To locate the strain along [100] under uniaxial stress at which Ti2NbN3 (Immm) attains a volume per atom of 9.989 Å³ within 0.006 Å³, we performed PBE calculations in VASP 6.6.1 at several settings. Within the present set of calculations, the setting can take only the values -1.5, -0.75, 0, +0.75 and +1.5 %, and values in between are not accessible.

Starting at 0 %, we obtain 10.008 Å³. As the current result is too high and stretching a crystal usually gives it more volume, the search continues on the side this indicates, with -1.5 %. That run gives 9.943 Å³.

From a straight line through the last two points, the target should lie at about -0.44 %. The closest setting that can be used is -0.75 %, which yields 9.976 Å³. Since -0.75 % and 0 % are adjacent settings whose results bracket the target of 9.989 Å³, and neither result falls within the tolerance, the search closes without success. The best available choice is -0.75 %, at 9.976 Å³, and the straight line joining the two results meets the target at about -0.45 %.